## Target band gap for Zn2CdHgS4 (P3m1): a search over biaxial strain in the (10-10) plane

I search for the biaxial strain in the (10-10) plane that brings the band gap of Zn2CdHgS4 (P3m1) to 0.686 eV ± 0.020 eV, calculating with PBEsol in the unnamed code. I can run calculations only at the following settings: -1, 0, +1 and +2 %.

I start at −1 % and obtain 0.736 eV. My first run used the setting at one end of the range, and its result came out too high. That leaves only settings on one side, so I ran +1 % next, which gives 0.637 eV. From a straight line through the last two points, the target lies at roughly 0.0 %. I use 0 % and get 0.724 eV. The search ends without a match. Results for 0 % and +1 %, adjacent settings, fall on either side of 0.686 eV, and both are outside the tolerance. 0 % comes closest at 0.724 eV. Interpolating linearly between them, I estimate the target setting at about +0.4 %.